### Selecting among crystals of space group P3m1 by maximum zone-centre phonon frequency without LO shift

Which of 13 crystals of space group P3m1 has a maximum zone-centre phonon frequency without LO shift of 526.15 cm⁻¹, within 20.00 cm⁻¹? The maximum zone-centre phonon frequency without LO shift is calculated with PET-OMat-S in UPET, one candidate at a time.

Below is the volume per atom of each candidate, taken from earlier calculations.

\begin{tabular}{lr}
\hline
candidate & volume per atom (Å³) \\
\hline
ZnPbTeSe & 34.89 \\
GaBiAsP & 28.58 \\
WMoC & 12.63 \\
Co2Ni6Si3Ge & 11.09 \\
AlWN2 & 11.23 \\
Al4CoCu3 & 13.60 \\
MgZnO2 & 12.31 \\
Cd7HgSe8 & 30.02 \\
Ca2SbI & 39.61 \\
Fe6Si3SnPb2 & 15.73 \\
Cd2Pb2SeS3 & 31.78 \\
Cr2WMoN4 & 9.30 \\
In2Au2Bi & 25.83 \\
\hline
\end{tabular}

Earlier data on crystals of space group P3m1 show that the maximum zone-centre phonon frequency without LO shift is mostly lower where the volume per atom is larger. This holds for crystals of space group P3m1 and directs the search. The search starts with Cd2Pb2SeS3, which gives 265.90 cm⁻¹. The target lies above this value, so Fe6Si3SnPb2, at a smaller volume per atom of 15.73 Å³, is calculated next: 417.07 cm⁻¹. The result falls short of the target. Cr2WMoN4, whose volume per atom is smaller at 9.30 Å³, follows and gives 620.92 cm⁻¹. Linear estimation places the target at a volume per atom near 12.29 Å³. Among the candidates left, MgZnO2 lies nearest, at 12.31 Å³, and its result is 516.38 cm⁻¹. The search ends with MgZnO2: its value of 516.38 cm⁻¹ meets the target after four runs.